# Finding the pressure that gives CsO2 (I4/mmm) the wanted volume per atom

The task is to find the pressure that brings the volume per atom of CsO2 (I4/mmm) to 18.833 Å³, within 0.200 Å³, using PBEsol in VASP. Our options for the calculation are 0, 2, 4 and 6 GPa. Any answer has to be one of these.

Our first run is at 0 GPa, and it returns 22.251 Å³. We are too high at this point. The physics helps here: pressure lowers the volume per atom. So we move to 2 GPa, and that gives 20.695 Å³.

From a linear estimate based on the last two runs, the target should be near 4.4 GPa, so the next run is at 4 GPa, the nearest available, giving 19.628 Å³. A linear estimate from the last two runs points to about 5.5 GPa. Taking the nearest available setting, 6 GPa, we get 18.814 Å³. That is within the tolerance, so we stop.